## Finding the right biaxial strain in the (001) plane for the density of PtIrSiGe (Pm)

The density of PtIrSiGe (Pm) should come to 12.67 g/cm³, within 0.02 g/cm³. The question is which biaxial strain in the (001) plane achieves this, and PBE calculations in GPAW 26.7.0 settle it. The calculations could be run only at 0, +1.2, +2.4 and +3.6 %.

A first run at 0 % returns 12.97 g/cm³.

The result is too high. Basic physics says that stretching a crystal usually lowers its density. This makes +1.2 % the sensible next setting. It returns 12.81 g/cm³.

Drawing a straight line through the last two results points to about +2.3 %. The closest setting we can use is +2.4 %. It gives 12.66 g/cm³.

It lies within the tolerance of the target. No further run is needed.